Lattice parameter c of Se (R-3m) as a function of pressure

The question considered here is at which pressure the lattice parameter c of Se (R-3m) reaches 14.74 Å, to within 0.05 Å. It is answered by calculations with r2SCAN+D3(BJ) in GPAW. Calculations can be performed only at the following settings: 0, 2, 4 and 8 GPa.

A first calculation at 0 GPa yields 15.54 Å. The value obtained so far is too high. Since pressure usually shortens the lattice parameters, the next run is made at 2 GPa, which gives 15.04 Å. A straight line through the last two runs reaches the target at about 3.2 GPa. The nearest available setting is 4 GPa, which gives 14.76 Å. It agrees with the target of 14.74 Å within the tolerance, which concludes the search.